**Candidate search for a specified bulk modulus among crystals of space group R-3m**

Among 12 crystals of space group R-3m, a crystal with a bulk modulus of 141 GPa, within 7 GPa, was sought. Candidates were calculated one after another using PBEsol in VASP. For each candidate, mean nearest-neighbour distance was available from earlier calculations and is shown here.

| candidate | mean nearest-neighbour distance (Å) |
|---|---|
| Li3Ga2 | 2.6376 |
| Li2TaCo3O8 | 1.9069 |
| Al3Ag | 2.8075 |
| K3Cu3Sb2 | 2.9014 |
| MgCd | 3.0152 |
| Cs2O | 2.8211 |
| RbLaO2 | 2.5761 |
| KCu3O2 | 1.9467 |
| Mg6As3P | 2.6147 |
| YGaN2 | 2.2488 |
| Mg2Ni3N | 2.3058 |
| TaNbC2 | 2.2186 |

Earlier results for crystals of space group R-3m showed that those with a larger mean nearest-neighbour distance mostly had a lower bulk modulus. This guided the choice of candidates. Al3Ag was calculated first and gave 93 GPa. The result was below the target, so the next candidate had a smaller mean nearest-neighbour distance. This was Li3Ga2 (2.6376 Å), which gave 41 GPa. Contrary to the rule of thumb, Li3Ga2 moved the result away from the target. This showed that mean nearest-neighbour distance alone did not decide the outcome, and the search went on. To bring the value up toward the target, YGaN2 was taken next for its smaller mean nearest-neighbour distance of 2.2488 Å. The result was 186 GPa. A straight line through the last two results gave about 2.3695 Å for the mean nearest-neighbour distance at the target. The candidate left closest to this was Mg2Ni3N, at 2.3058 Å, and it gave 144 GPa. The tolerance was met with this crystal, and the search ended.